I searched 8 crystals that contain scandium for a density of 7.7 g/cm³, allowing 0.1 g/cm³ either way, calculating one candidate at a time with r2SCAN in VASP 6.6.1.

For all candidates the mean atomic mass was known beforehand, as listed here.

<table>
<tr><th>candidate</th><th>structure</th><th>mean atomic mass (u)</th></tr>
<tr><td>Sc3AlIn2N6</td><td>Pmm2</td><td>39.6</td></tr>
<tr><td>Sc2Ni2Sn</td><td>P4/mbm</td><td>65.2</td></tr>
<tr><td>Sc3GaGe</td><td>Pm-3m</td><td>55.4</td></tr>
<tr><td>KScAg4O4</td><td>I-4m2</td><td>58.0</td></tr>
<tr><td>LaLuYScO6</td><td>R3</td><td>54.4</td></tr>
<tr><td>ScAuSi</td><td>half-Heusler</td><td>90.0</td></tr>
<tr><td>ScNbCS</td><td>R3m</td><td>45.5</td></tr>
<tr><td>ScBiO4</td><td>I-4</td><td>53.0</td></tr>
</table>

In my earlier results for crystals that contain scandium, those with a higher mean atomic mass mostly also have a higher density. I used this to guide the choice, but only within crystals that contain scandium.

I started with Sc3GaGe, whose density came out as 3.7 g/cm³. Too low. I picked Sc2Ni2Sn next, with a higher mean atomic mass of 65.2 u, and obtained 6.4 g/cm³. The value lies below the target, so I went on to ScAuSi, whose mean atomic mass is higher (90.0 u). It gave 7.7 g/cm³. That matches the target of 7.7 g/cm³ within the tolerance, which makes this crystal the one sought. The search took three runs.